Calculations with PET-MAD-S 1.6, run in UPET, are used to locate the pressure at which the volume per atom of Cs4ZnCl6 (Im-3m) comes to 38.154 Å³, with a tolerance of 0.400 Å³. Calculations are available at 0, 1.5, 3 and 4.5 GPa and at no other settings.

A first calculation is made at 4.5 GPa and returns 33.676 Å³. The value so far is too low. Since pressure lowers the volume per atom, the next setting is 1.5 GPa, which gives 38.029 Å³. Since this falls within the tolerance, the search is complete.